Task: among 12 crystals of space group C2/m that contain selenium, find one with a volume per atom of 22.477 Å³ ± 0.300 Å³. Each candidate is calculated separately with PBEsol in VASP. The mean atomic mass of each candidate is already known:

| candidate | mean atomic mass (u) |
|---|---|
| Ga2Se3 | 75.27 |
| Sc2Se3 | 65.37 |
| Pb6SeS5 | 123.54 |
| Mg3Te2Se | 67.85 |
| Cd2Sn2Te3Se | 115.50 |
| Cr3Se4 | 67.41 |
| CdPb3Se4 | 131.24 |
| Hg3SnTe2Se2 | 141.70 |
| Bi3Se4Br | 127.84 |
| Ge3Sb2Te3Se3 | 98.28 |
| Pb5Te2Se3 | 152.81 |
| BiSbTe2Se2 | 123.98 |

Earlier results for crystals of space group C2/m that contain selenium show that those with a higher mean atomic mass mostly have a larger volume per atom. This guides the choice of candidates.

The first candidate is Cr3Se4, with a volume per atom of 18.614 Å³. The value falls short of the target, so the next candidate has a higher mean atomic mass. Ge3Sb2Te3Se3, at 98.28 u, gives 26.393 Å³. From the last two results, a linear estimate puts the target near a mean atomic mass of 82.74 u. The next candidate is therefore Ga2Se3, with 75.27 u. It gives 22.520 Å³. That is the crystal sought. Search complete after three runs.